### Tuning the mean nearest-neighbour distance of Pd4SiGe3 (I4mm) by share of Pd replaced by Pt

The target is a mean nearest-neighbour distance of 2.5227 Å for Pd4SiGe3 (I4mm), with a tolerance of 0.0010 Å. We vary the share of Pd replaced by Pt and compute each setting with r2SCAN in GPAW. We restrict the calculations to the settings 0, 25, 50, 75 and 100 %, since the setup admits no others.

Starting at 75 %, we find 2.4907 Å. This is too low, and one run does not show which way to go, so we make a second run at 50 %. It gives 2.4954 Å. The value moves toward the target but falls short, so we go further, to 0 %, and obtain 2.5229 Å. The result meets the target of 2.5227 Å within the tolerance, so the search stops here. Exactly 2.5227 Å would follow at about 0.4 %, by interpolation between the runs.